Finding the strain along [001] under uniaxial stress at which PtS (P4_2/mmc) attains a chosen minimum direct gap

At what strain along [001] under uniaxial stress does PtS (P4_2/mmc) reach a minimum direct gap of 0.67 eV, within 0.01 eV? I addressed this with a series of revTPSS calculations in VASP. Calculations can be carried out only at the following settings: -2.25, -1.5, -0.75 and 0 %.

The initial calculation at 0 % resulted in 0.54 eV. My first run, at an end of the range of settings, fell short of the target. With every remaining setting on one side of it, I continued with -0.75 % and obtained 0.59 eV. The last two runs, joined by a straight line, point to about -1.95 %. At -2.25 %, the closest available setting, I obtained 0.68 eV. The result agrees with the target within the tolerance, and the search was complete after three runs.